Search over biaxial strain in the (001) plane for a chosen mean nearest-neighbour distance of Al4CuRu (P4/nmm)

Using r2SCAN in the unnamed code, I searched for the biaxial strain in the (001) plane at which Al4CuRu (P4/nmm) has a mean nearest-neighbour distance of 2.512 Å, to within 0.001 Å. The available runs cover -2, -1, 0, +1 and +2 % and nothing in between.

At 0 % the result is 2.503 Å.

At this point the value was too low, and it is known that stretching a crystal usually moves its atoms apart. Following that, I tried +1 %, which gave 2.512 Å. This result meets the target within the tolerance, and two runs were enough.